Co3PdSi8 (Cmmm): the share of Co replaced by Ir is sought at which the formation energy equals -0.5137 eV/atom within 0.0002 eV/atom. Runs use LDA in VASP 6.6.1. The available settings are limited to 0, 33.3, 66.7 and 100 %.

First run, at 33.3 %: -0.5206 eV/atom. Too low. With one run the direction is unknown, so a second run is made at 66.7 %: -0.5138 eV/atom. The target is -0.5137 eV/atom, and this result is within tolerance. The search ends after two runs.